Among 12 palladium-doped crystals, I searched for one with a change in volume per atom of 0.564 %, to within 0.100 %, calculating candidates one by one with HSE06 in the unnamed plane-wave code. For reference, here is the distance to the site's neighbours of every candidate from earlier calculations.

```
candidate	crystal structure	defect	mean distance to neighbours (Å)
HfSiO4	I4_1/amd	Pd-doped, cell of 48 atoms	1.8572
AuSn	NiAs type	Pd-doped, cell of 32 atoms	2.7884
TiAu	P4/nmm	Pd-doped, cell of 32 atoms	2.9632
IrO2	P4_2/mnm	Pd-doped, cell of 24 atoms	1.9832
AlCuO2	P6_3/mmc	Pd-doped, cell of 32 atoms	1.9866
TiO2	I4_1/amd	Pd-doped, cell of 30 atoms	1.9679
Ti	hcp	Pd-doped, cell of 36 atoms	2.8901
CuRh2Si	Heusler	Pd-doped, cell of 32 atoms	2.5545
VPt3	I4/mmm	Pd-doped, cell of 32 atoms	2.7635
MnPt3	Cu3Au type	Pd-doped, cell of 32 atoms	2.7689
Sr2AlGa3Au4	C222	Pd-doped, cell of 30 atoms	2.5434
BaNiO3	P6_3mc	Pd-doped, cell of 30 atoms	1.9829
```

The choice is guided by earlier results for palladium-doped crystals, where a larger distance to the site's neighbours has mostly come with a smaller change in volume per atom. The first run, on Pd-doped BaNiO3, gives 2.265 %. That is too high, so I take a crystal with a larger distance to the site's neighbours: Pd-doped MnPt3, with 2.7689 Å. It gives 0.007 %. The last two results define a straight line that reaches the target at a distance to the site's neighbours of about 2.5750 Å. Of the candidates not yet calculated, Pd-doped CuRh2Si (2.5545 Å) is closest, and its result is 0.374 %. Going by a straight line through the last two results, the target lies near a distance to the site's neighbours of 2.4435 Å. The closest remaining candidate is Pd-doped Sr2AlGa3Au4, at 2.5434 Å, which gives −0.463 %. Against the rule of thumb, Pd-doped Sr2AlGa3Au4 takes the value further from the target. So the distance to the site's neighbours is not the only factor, and the search continues. To bring the value up I go to a smaller distance to the site's neighbours: Pd-doped AlCuO2 at 1.9866 Å gives 0.609 %. This crystal meets the target within the tolerance, and I stopped after five runs.